## Finding the share of C replaced by O that gives HfTaNb2C4 (Cmmm) a chosen lattice parameter b

This part searches for a value of the share of C replaced by O that brings the lattice parameter b of HfTaNb2C4 (Cmmm) to 9.059 Å. Results within 0.004 Å count as a match. The method is r2SCAN, and the program is VASP 6.6.1. Results can be computed for 0, 6.25, 12.5 and 25 %, but not for any other setting.

The first run, at 0 %, gives 9.030 Å.

The first result, taken at the outermost setting, was under the target. The search can only move one way from there, so 12.5 % followed, giving 9.058 Å.

The result matches 9.059 Å within the tolerance. So the search stops after two runs.